At which pressure does the mean nearest-neighbour distance of Sc2InN3 (P-3m1) come to 2.2521 Å, within 0.0008 Å? This was determined from MS2 calculations performed in VASP. Runs are available at 0, 1.5, 3 and 4.5 GPa and at no other settings.

We began at 0 GPa, which yielded 2.2628 Å.

The value obtained so far was too high. Since pressure usually brings the atoms closer together, the next run used 3 GPa, which gave 2.2520 Å.

The result is within the tolerance, and no further runs were needed. In total the search took two runs.

An interpolation between the runs indicates that 2.2521 Å itself would be obtained at roughly 2.97 GPa.